Goal: find the strain along [010] under uniaxial stress at which Li2NbBiO6 (Amm2) has a minimum direct gap of 0.40 eV, give or take 0.01 eV. Method: PBE in Quantum ESPRESSO 7.5. The runs are limited to the following settings: -3, -1.5, 0, +1.5 and +3 %.

Starting at 0 % gives 0.43 eV. The value is above the target, but one run says nothing about the slope. A second run at −1.5 % gives 0.40 eV. Good enough. The search ends here, after two runs in total.